**Locating the strain along [100] under uniaxial stress that yields the required volume per atom in ZrTiPb2O6 (Amm2)**

At which strain along [100] under uniaxial stress does the volume per atom of ZrTiPb2O6 (Amm2) come to 13.10 Å³, within 0.01 Å³? Calculations with LDA, run in Quantum ESPRESSO, are used to find out. The settings open to calculation are limited to -1, 0, +1 and +2 %.

A first run at 0 % yields 13.06 Å³.

At this stage the result is too low. It is known that stretching a crystal usually gives it more volume, so the search moved to +1 %, which gave 13.10 Å³.

This lies within the tolerance, so the search ends here.